Among 9 crystals that contain boron, the aim was to find one with an elastic constant C12 of 126.7 GPa within 4.0 GPa. The elastic constant C12 was calculated for one candidate at a time with PBE in the unnamed code.

The table below gives the mean nearest-neighbour distance for each candidate, as obtained in previous calculations.

\begin{tabular}{lr}
\hline
candidate & mean nearest-neighbour distance (Å) \\
\hline
ScBO3 (R-3c) & 1.5380 \\
BN (wurtzite) & 1.5671 \\
Mg6Zn2BN (P4/mmm) & 2.3602 \\
BP (wurtzite) & 1.9642 \\
GdB6 (Pm-3m) & 1.8363 \\
GaBP2 (R3m) & 2.0843 \\
AlBPN (P3m1) & 1.7769 \\
HfB2 (P6/mmm) & 2.0499 \\
Al3BAs4 (P-43m) & 2.2823 \\
\hline
\end{tabular}

Candidates were selected using the trend found earlier for crystals that contain boron: a larger mean nearest-neighbour distance mostly came with a lower elastic constant C12. The first candidate was Mg6Zn2BN, for which the elastic constant C12 came out as 22.0 GPa. As the last result was too low, the search moved to a smaller mean nearest-neighbour distance and took BN (1.5671 Å), giving 128.8 GPa. This value agreed with the target of 126.7 GPa within the tolerance, and the crystal was taken as the one sought.